Target: a volume per atom of 12.198 Å³, within 0.500 Å³. The candidates are 9 crystals of space group P-6m2. Their volume per atom is calculated one by one with MACE-MPA-0+D3(BJ) in MACE 0.3.16.

Each candidate's mean atomic mass is given in the following table.

\begin{tabular}{lr}
\hline
candidate & mean atomic mass (u) \\
\hline
Y2GaInO6 & 46 \\
Sc2GaInSe6 & 75 \\
B4AsN3 & 20 \\
Y2GaInSe6 & 84 \\
Y2GaInS6 & 55 \\
YHSe & 56 \\
W3MoSe8 & 107 \\
WMoSe2S2 & 84 \\
Lu2AlGaO6 & 54 \\
\hline
\end{tabular}

Among crystals of space group P-6m2, a higher mean atomic mass mostly goes with a larger volume per atom. Earlier results show this. The choice of candidate follows from it.

A first calculation for Sc2GaInSe6 gives 25.192 Å³. The result is above the target. So a crystal with a lower mean atomic mass comes next: B4AsN3, at 20 u. It yields 11.979 Å³. That is the crystal looked for. No further candidates are needed.